Finding a crystal of the desired volume per atom among crystals that contain antimony

We looked for a crystal with a volume per atom of 28.2 Å³, within 0.3 Å³, among 8 crystals that contain antimony. Each candidate was calculated in turn with PET-MAD-S 1.6 in UPET. The values of the mean atomic mass, known in advance for each candidate, are collected below.

```
candidate,structure,mean atomic mass (u)
In2SbN,Cm,91.35
Al2GaIn2Sb5,R3m,96.21
InB2Sb2As,I-4m2,75.81
Al4SbAsP2,Pm,45.82
Al3In3Sb4As2,P3m1,88.52
In6SbAs2P3,P31m,87.79
GaIn4Sb3N2,Imm2,92.23
Al2Ga2SbAs3,C2,67.49
```

The selection was guided by earlier results for crystals that contain antimony, in which the volume per atom was mostly larger where the mean atomic mass was higher.

1. A first calculation, for Al2Ga2SbAs3, gave a volume per atom of 24.3 Å³.
2. Since the result was too low, the search moved to In6SbAs2P3, a crystal with a higher mean atomic mass of 87.79 u. Its value was 28.0 Å³.

With this, the crystal in question had been found, and the search concluded.